### Screening crystals that contain gallium for one particular band gap

Which of 8 crystals that contain gallium has a band gap of 0.8 eV, within 0.1 eV? The band gap is calculated with LDA in SIESTA 5.4.2, one candidate at a time. The geometries used here were relaxed in advance with PBEsol. The mean atomic mass of each candidate is known in advance, as the table shows:

| candidate | structure | mean atomic mass (u) |
|---|---|---|
| Al2GaInP4 | R3m | 45 |
| ScGaO3 | R3c | 33 |
| GaCuO2 | R-3m | 41 |
| Sc2AlGa3PN5 | P3 | 36 |
| Ga2AsP | R3m | 61 |
| GaCuS2 | P3m1 | 49 |
| Ga2In3AsP4 | Imm2 | 68 |
| HfGaNi2 | Heusler | 91 |

Earlier results for crystals that contain gallium show a pattern. Those with a higher mean atomic mass mostly have a smaller band gap. That helps steer the search.

1. We start with Al2GaInP4. The calculation gives 1.1 eV.
2. That is too high, so the next candidate should have a higher mean atomic mass. The choice is Ga2AsP, whose mean atomic mass is 61 u. It gives 1.0 eV.
3. The result is too high. The next pick is Ga2In3AsP4, with a higher mean atomic mass of 68 u. It returns 0.5 eV.

Here the search comes to an end. The results and the guiding rule suggest that the mean atomic mass of the wanted crystal lies between 61 u and 68 u. Every untried candidate lies outside that range. The best result, 1.0 eV, belonged to Ga2AsP. That closes the search after three runs.